We determine the biaxial strain in the (001) plane at which the band gap of K3Sb (Fm-3m) reaches 0.797 eV to within 0.007 eV, using PBEsol calculations performed with Quantum ESPRESSO. The set of settings at which runs were possible comprises 0, +1.2, +2.4 and +3.6 % and no others.

A first calculation is made at 0 %, giving 0.889 eV. A result that is too high at the outermost setting leaves only one direction open. The subsequent run therefore used +2.4 %, for which the value was 0.793 eV. The value thus meets the target of 0.797 eV within the stated tolerance, and the search ends here after two runs. An interpolation between the calculated points places exactly 0.797 eV at about +2.30 %.